The lattice parameter c of Al12NiAgRh2 (I4/mmm) as a function of pressure

To pin down the pressure at which Al12NiAgRh2 (I4/mmm) had a lattice parameter c of 29.94 Å, within 0.03 Å, a series of MACE-MPA-0 runs was made in MACE. Only a fixed set of settings was available for the simulations: 0, 2, 4, 6 and 8 GPa.

The first run, at 0 GPa, gave 30.14 Å.
With the current value too high, the search drew on a basic fact: pressure usually shortens the lattice parameters. Following it, the next run was made at 4 GPa and gave 29.79 Å.
According to a linear estimate from the last two points, the target lay at about 2.3 GPa. The run at 2 GPa, the nearest setting, gave 29.96 Å.
That was close enough to 29.94 Å, and the search ended after three runs.

For reference, the runs appear below in the sequence in which they were performed.

| pressure (GPa) | c (Å) |
|---|---|
| 0 | 30.14 |
| 4 | 29.79 |
| 2 | 29.96 |